# Adjustment of the ionisation energy of InTe (single layer) by variation of the share of In replaced by Ga

Sought is the share of In replaced by Ga at which InTe (single layer) has an ionisation energy of 5.65 eV (within 0.01 eV). Calculations with r2SCAN in GPAW are used for this. No settings other than 0, 50, 75 and 100 % are accessible for the runs.

A first run at 75 % gives 5.56 eV. The result is too low, and the direction cannot be told from a single run. At 100 %, 5.51 eV is then found. Linear estimation from the last two runs points to about 30 %, so 50 % is used as the nearest setting. This yields 5.57 eV. The last step went the right way but not far enough, so 0 % is tried next. It gives 5.65 eV. This result is accepted, as it falls within the tolerance of the target. The search required four runs.